This search addresses the pressure at which MoP (WC type) attains a Fermi velocity of 6.4 ×10⁵ m/s (tolerance 0.1 ×10⁵ m/s), using Quantum ESPRESSO at the PBE level. Only the settings 0, 2.5, 5 and 10 GPa were accessible to the calculations.

At 2.5 GPa, a value of 6.1 ×10⁵ m/s is obtained. This falls short of the target, and with only one run available the direction of change is unknown. A run at 10 GPa gives 6.4 ×10⁵ m/s. With this value, the target of 6.4 ×10⁵ m/s is reached within the tolerance after two runs, and the search was stopped.